For Ge3C (P3m1), I need the thickness of a film with (11-20) faces that brings the mean nearest-neighbour distance to 2.1131 Å, within 0.0040 Å. The runs use PBEsol in GPAW. Only 3.6, 5.4, 7.2 and 9 Å can be computed, so I stay with those.

I start at 7.2 Å. It gives 2.1268 Å. Too high. One run does not show which way to go, so I try 3.6 Å. It gives 2.0667 Å. Bracketed by 3.6 Å and 7.2 Å. I try 5.4 Å, which lies between, and get 2.1131 Å. This result is within the tolerance, so no further runs are needed.

The runs described above, in the order they were made:

```
thickness (Å)  mean nearest-neighbour distance (Å)
7.2                                         2.1268
3.6                                         2.0667
5.4                                         2.1131
```